At which share of Al replaced by Ga does the maximum zone-centre vibration frequency of AlP (zinc blende) reach 439.77 cm⁻¹, within 0.30 cm⁻¹? Calculations with r2SCAN in VASP 6.6.1 answer this question. At present, runs can be set up at 0, 25, 50, 75 and 100 % only.

With the first setting, 25 %, the value is 439.13 cm⁻¹. With the value below the target and only one run so far, a second run at 0 % is needed. It yields 439.88 cm⁻¹. The target of 439.77 cm⁻¹ is met within the tolerance, and no further runs are needed. By interpolation, the value of exactly 439.77 cm⁻¹ corresponds to about 3.7 %.